The target is a formation energy of −0.4813 eV/atom, within 0.0500 eV/atom, and the candidates are 13 crystals that contain aluminium. Calculations with MACE-MPA-0 in MACE 0.3.16 are run for one of them at a time. Before choosing, we list the mean nearest-neighbour distance of each candidate, which earlier calculations have already provided.

```
candidate,structure,mean nearest-neighbour distance (Å)
Al8Sb3As3P2,P3m1,2.4902
AlMoB,Cmcm,2.1578
La2Al4Ni3Ag3,Amm2,2.6346
Al4B2As5P,Cm,2.2510
Sc2AlInN4,I-4m2,2.1472
Al4GaBN6,P3m1,1.8212
LaLuSc2Al4O12,C2/m,1.9287
Al2SbAs,F-43m,2.5357
Al7GaCu4,R3m,2.5032
Al2Ga2Ni7,P-6m2,2.3816
Zr2AlN3,I4/mmm,2.1231
SrAlGe,P-6m2,2.8175
AlNiCu2,P3m1,2.4897
```

We are guided by earlier results for crystals that contain aluminium, in which those with a larger mean nearest-neighbour distance mostly show a higher formation energy. The first candidate is LaLuSc2Al4O12, and its formation energy comes out as −3.3559 eV/atom. The result falls short of the target. Next comes SrAlGe, with a larger mean nearest-neighbour distance of 2.8175 Å, and it gives −0.4711 eV/atom. This crystal satisfies the requirement, and we can stop after two runs.